# Search over biaxial strain in the (0001) plane for a wanted density of La4ZrSi2O12 (R-3)

The question was which biaxial strain in the (0001) plane gave La4ZrSi2O12 (R-3) a density of 6.819 g/cm³, within 0.010 g/cm³. It was answered with calculations using r2SCAN in VASP. Calculations could be carried out only at -2.4, -1.6, -0.8 and 0 %.

The search began at −1.6 %, which gave 6.747 g/cm³.

Because stretching a crystal usually lowers its density, a result that was too low indicated which side to search next. The workflow ran −2.4 % and obtained 6.814 g/cm³. This was within the tolerance of the target, and the search ended after two runs.